Task: find the biaxial strain in the (001) plane that gives ScGaN2 (P4/mmm) a volume per atom of 11.22 Å³, within 0.03 Å³. The answer comes from PBE calculations done in VASP. Runs can only be done at 0, +1.5, +3 and +4.5 %.

The first run, at +1.5 %, gives 11.02 Å³.

The current result is too low, and stretching a crystal usually gives it more volume. The search therefore continues with +3 %, which gives 11.22 Å³.

That meets the target within the tolerance, so the search finishes with two runs.